Density as a selection criterion for crystals that contain germanium

Problem: from 12 crystals that contain germanium, find a crystal with a density of 4.769 g/cm³ (tolerance 0.200 g/cm³). The density is computed with SevenNet-0 in SevenNet for one candidate at a time. For all candidates the mean atomic mass is known in advance:

```
candidate           mean atomic mass (u)
Na2ZnGe (Cmcm)                        46
LaTiAlGeO6 (F-43m)                    38
Ca3GeN (Pm-3m)                        41
Al2Ge2O7 (C2/c)                       28
La2NbCrGe6 (P-3m1)                    86
VNiSiGe (Pm)                          53
Li8SiGeO8 (Amm2)                      16
HfGe (rock salt)                     126
Zn2CuGeO4 (R3m)                       41
Zn4SiGeO8 (I-4)                       35
HfSiGe2O8 (Pm)                        40
CoNi7Si4Ge4 (Pm)                      55
```

For crystals that contain germanium, earlier results indicate that a higher mean atomic mass mostly goes with a higher density. The search uses this relation.

We start with CoNi7Si4Ge4, which gives 7.058 g/cm³.

The value is too high. Moving to a lower mean atomic mass, we calculate Al2Ge2O7, whose mean atomic mass is 28 u, and obtain 3.957 g/cm³.

Linear estimate from the last two results: the target should lie at a mean atomic mass near 35 u. The closest remaining candidate is Zn4SiGeO8, with 35 u. Its result is 4.755 g/cm³.

Its result lies within the tolerance, so this is the crystal that was looked for.